Selecting one of the crystals of space group P-6m2 by its Fermi velocity

Target: a Fermi velocity of 1.95 ×10⁵ m/s ± 0.20 ×10⁵ m/s. Candidates: 10 crystals of space group P-6m2. Method: PBE, Quantum ESPRESSO, one candidate per run. Earlier calculations give the following values of mean nearest-neighbour distance for the candidates.

| candidate | mean nearest-neighbour distance (Å) |
|---|---|
| AlTl3 | 3.214 |
| ZrHfN2 | 2.281 |
| HfNbN2 | 2.233 |
| InCu2Sn | 2.628 |
| ZrNbN2 | 2.236 |
| InPd2Sb | 2.762 |
| LiLaAg | 2.950 |
| Cu2BiSb | 2.655 |
| Co3Cu | 2.467 |
| Co2SO | 2.183 |

Earlier results for crystals of space group P-6m2 show that those with a larger mean nearest-neighbour distance mostly have a higher Fermi velocity. This guides the choice of candidates. Candidate 1: ZrNbN2. Result: 4.17 ×10⁵ m/s. The result exceeds the target. The next candidate therefore has a smaller mean nearest-neighbour distance: Co2SO (2.183 Å), which gives 1.85 ×10⁵ m/s. That identifies the crystal in question, and the search stops here.